### The strain along [100] under uniaxial stress at which WMoN2 (Pmm2) attains a specified uniaxial stress

The aim is to find the strain along [100] under uniaxial stress at which WMoN2 (Pmm2) attains a uniaxial stress of -5.53 GPa (tolerance 0.50 GPa). Calculations with PET-OMAD-S in UPET 0.3.1 are used to answer this. Calculations are available only at the following settings: -1.5, -0.75, +0.75 and +1.5 %.

The search begins at +0.75 %, which gives 2.38 GPa.

At this stage the result is too high. It is known that more stretching needs more tensile stress. The search therefore moves to -0.75 %, where the value is -2.82 GPa.

The straight line through the previous two results meets the target at about -1.53 %. Taking the nearest available setting, -1.5 %, the value obtained is -5.84 GPa.

The search is complete after three runs: -1.5 % gives -5.84 GPa, meeting the target.